Among 11 crystals of four elements, the one with a band gap of 1.4 eV, within 0.1 eV, was sought. The band gap was calculated for one candidate at a time at the PBEsol level with ABINIT 10.8.3.

Values of the mean nearest-neighbour distance are available from earlier calculations for all candidates and are collected in the following table.

\begin{tabular}{lrr}
\hline
candidate & structure & mean nearest-neighbour distance (Å) \\
\hline
Ba2TiTaO6 & Fm-3m & 2.1780 \\
Zn3HgSe2S2 & P3m1 & 2.3832 \\
TiAlWC & P6\_3mc & 2.2624 \\
Al2GaP2N & P3m1 & 2.1521 \\
In4SbAsP2 & Pmm2 & 2.6084 \\
SrMoSnO6 & P312 & 2.0085 \\
Li2TiSiO5 & P4/nmm & 1.7408 \\
ScGaIn2N4 & R-3m & 2.2273 \\
Ca2ScNbO6 & P4/mmm & 2.0969 \\
Zn2Al3GaO8 & R-3m & 1.9264 \\
Li2HfMoO6 & R3 & 1.9365 \\
\hline
\end{tabular}

Among crystals of four elements, a larger mean nearest-neighbour distance has been found in earlier results to go mostly with a smaller band gap, and the selection was guided accordingly.

1. The first candidate was Zn3HgSe2S2, for which a band gap of 0.7 eV was obtained.
2. The result lay below the target. Accordingly, a candidate with a smaller mean nearest-neighbour distance was selected, namely TiAlWC (2.2624 Å), which gave 0.0 eV.
3. The value for TiAlWC runs against the assumed trend and lies further from the target, which shows that more than the mean nearest-neighbour distance is involved. Further candidates were considered. A crystal with a smaller mean nearest-neighbour distance was required, since the result was too low. For SrMoSnO6, with 2.0085 Å, the calculation yielded 2.0 eV.
4. According to a linear estimate, the target corresponded to a mean nearest-neighbour distance of about 2.0847 Å. The next candidate was Ca2ScNbO6 (2.0969 Å), which gave 1.4 eV.

This crystal matches the target of 1.4 eV within the tolerance and was accordingly taken as the result of the search.